**In-plane stress of SrTiO3 (cubic perovskite) as a function of biaxial strain in the (001) plane**

Which biaxial strain in the (001) plane gives SrTiO3 (cubic perovskite) an in-plane stress of -3.8 GPa, within 0.4 GPa? This is found by calculation, with PBE in VASP 6.6.1. The available settings are -1, -0.5, +0.5 and +1 %, and no others.

Starting at -0.5 %, the value comes out at -1.8 GPa. The value so far is too high. Since more stretching needs more tensile stress, the next setting is -1 %, on the side this points to. It gives -3.7 GPa. This is close enough: -3.7 GPa at -1 %. Two runs were needed.